**Setting the volume per atom of SiGe3 (P-4m2) through the strain along [001] under uniaxial stress**

The task is to find the strain along [001] under uniaxial stress at which SiGe3 (P-4m2) has a volume per atom of 23.19 Å³, within 0.02 Å³, using SevenNet-l3i5 in SevenNet. Calculations are available only at the following settings: 0, +1.5, +3 and +4.5 %.

The first run, at +1.5 %, gives 22.94 Å³. It is known that stretching a crystal usually gives it more volume. As the value is too low, the search moves to +3 % and obtains 23.07 Å³. The last two runs, joined by a straight line, meet the target at about +4.4 %. The run at +4.5 %, the nearest available, gives 23.20 Å³. The result meets the target of 23.19 Å³ within the tolerance, so no further run is needed. The search took three runs.